The task is to determine the strain along [001] under uniaxial stress that brings the volume per atom of CaSe2 (I4/mmm) to 26.65 Å³ within 0.04 Å³. All runs use r2SCAN+rVV10 in the unnamed code. The set of permitted settings is 0, +1, +2 and +3 %. Runs outside this set are not possible.

At +3 %, the first result is 27.20 Å³. Stretching a crystal usually gives it more volume. With the value too high, this points to +1 % as the next setting. Result: 26.67 Å³. This satisfies the tolerance, so no further runs are needed. Total: two runs.